# Which of the crystals that contain cadmium has the wanted band gap

We look for a band gap of 1.59 eV, within 0.04 eV, among 8 crystals that contain cadmium. Each candidate gets its own PBE+D3(BJ) calculation in ABINIT. These calculations start from structures already relaxed with PBE. For guidance, here is the known mean atomic mass of each candidate:

| candidate | mean atomic mass (u) |
|---|---|
| Cd2SeS (P3m1) | 83.96 |
| ZnCdHg2Te4 (I-42m) | 136.17 |
| Cd2HgTe2Se (I-4m2) | 126.60 |
| CaCd2As2 (P-3m1) | 82.95 |
| HgCdTe2 (P-4m2) | 142.05 |
| Cd4HgS5 (I-4m2) | 81.05 |
| MgCdSn2O6 (R3) | 47.01 |
| ZnCdSn2O6 (R3) | 51.12 |

We rely on a trend seen in crystals that contain cadmium. There, the band gap is mostly smaller when the mean atomic mass is higher. The trend applies only to crystals that contain cadmium.

The search begins with Cd2SeS. The result is 0.60 eV. This is too low. The next candidate should have a lower mean atomic mass. ZnCdSn2O6, at 51.12 u, gives 1.08 eV. Too low. Next comes MgCdSn2O6, whose mean atomic mass is lower at 47.01 u. Its result is 1.59 eV. This is within the tolerance. The search is complete.